Among 11 crystals of three elements, one with a maximum zone-centre phonon frequency without LO shift of 653.4 cm⁻¹, within 20.0 cm⁻¹, is sought. Candidates are calculated one at a time with MACE-MPA-0 in MACE.

The volume per atom of each candidate is known from earlier calculations:

```
candidate   structure  volume per atom (Å³)
MgGeN2          P-6m2                  11.6
TiTaMo2       Heusler                  16.5
La3TiO6            Pm                  15.4
Y2ZnSe4        spinel                  27.7
Zn2HgS3    I2_12_12_1                  20.1
ZrVN           Pmn2_1                  13.2
Fe3Co2Ni         P2/m                  11.7
ZnPb3S4          R-3m                  24.2
Ti2VC2       P6_3/mmc                  11.8
Al4BiSb3         Pmm2                  30.7
VAl3O6             R3                   9.2
```

The choice is guided by earlier results for crystals of three elements: where the volume per atom is larger, the maximum zone-centre phonon frequency without LO shift is mostly lower.

1. First candidate: Al4BiSb3, giving 283.9 cm⁻¹.
2. This is too low, so a crystal with a smaller volume per atom comes next: La3TiO6, with 15.4 Å³. It gives 452.4 cm⁻¹.
3. Too low. Next is VAl3O6, whose volume per atom is smaller at 9.2 Å³, giving 674.9 cm⁻¹.
4. The last two results, joined by a straight line, reach the target at a volume per atom of about 9.8 Å³. Of the remaining crystals, MgGeN2 with 11.6 Å³ is closest. It gives 641.0 cm⁻¹.

The result is within the tolerance, and this crystal is the one sought.